Formation energy across a set of crystals of space group C222_1

The aim is to find, among 14 crystals of space group C222_1, one with a formation energy of −0.385 eV/atom within 0.090 eV/atom. Candidates are calculated one after the other with r2SCAN in VASP. The following table lists the mean atomic mass of each candidate, which is already available.

| candidate | mean atomic mass (u) |
|---|---|
| AlGa2In2Sb5 | 100 |
| Na2MgSiO4 | 20 |
| Si2C | 23 |
| K4ZnP2 | 41 |
| SiGeO4 | 27 |
| K4ZnSb2 | 66 |
| Na2HgSiO4 | 42 |
| Na2ZnSiO4 | 25 |
| BaSrSi4 | 56 |
| In3As2P | 88 |
| Na2CdSiO4 | 31 |
| Al3SbAs2 | 59 |
| K4ZnBi2 | 91 |
| K4ZnAs2 | 53 |

Since earlier results for crystals of space group C222_1 mostly pair a higher mean atomic mass with a higher formation energy, the candidates are chosen accordingly.

For the first candidate, Na2ZnSiO4, the formation energy comes out as −2.373 eV/atom. The result falls short of the target. The next candidate therefore has a higher mean atomic mass: K4ZnSb2 (66 u), which gives −0.563 eV/atom. This lies below the target. With its higher mean atomic mass of 88 u, In3As2P is calculated next and gives −0.383 eV/atom. This crystal meets the target of −0.385 eV/atom within the tolerance, and the search stops.